The question is which of 13 crystals that contain germanium has a minimum direct gap equal to 4.0 eV to within 0.2 eV. Candidates are calculated one after another with B3LYP, using VASP. The geometries are those obtained from an earlier relaxation with PBE. For guidance, the previously known mean atomic mass of each candidate is listed.

```
candidate,mean atomic mass (u)
MgSi2GeO6 (R3),24.91
Sc2GeTe2Se2 (Imm2),82.24
LaTaGe2O8 (I-4m2),49.43
GeSnO3 (cubic perovskite),47.87
TiGeO4 (F-43m),30.75
TiGeO3 (cubic perovskite),33.70
SiGe (zinc blende),50.36
Ge2TeSe (R-3m),87.96
SiGeO4 (P2_12_12),27.45
Ge4SeS7 (R3m),49.49
Ge2N2O (Cmc2_1),37.85
CsRbGeF6 (F-43m),45.00
TiGeO4 (Cmmm),30.75
```

Earlier results for crystals that contain germanium show that those with a higher mean atomic mass mostly have a smaller minimum direct gap. This guides the choice of candidates. The search begins with Ge2N2O, which gives 4.5 eV. Since the value exceeds the target, the search moves to a higher mean atomic mass. CsRbGeF6, at 45.00 u, gives 8.4 eV. The result for CsRbGeF6 moved away from the target, contrary to the rule of thumb. Mean atomic mass therefore does not determine the outcome alone. The search continues. To lower the result, Ge2TeSe is chosen, whose mean atomic mass is higher (87.96 u). Its value is 1.1 eV. To raise the result, SiGe is chosen, whose mean atomic mass is lower (50.36 u). Its value is 2.4 eV. The value is too low. GeSnO3, with its lower mean atomic mass of 47.87 u, is calculated next and yields 4.0 eV. This crystal meets the criterion, which concludes the search.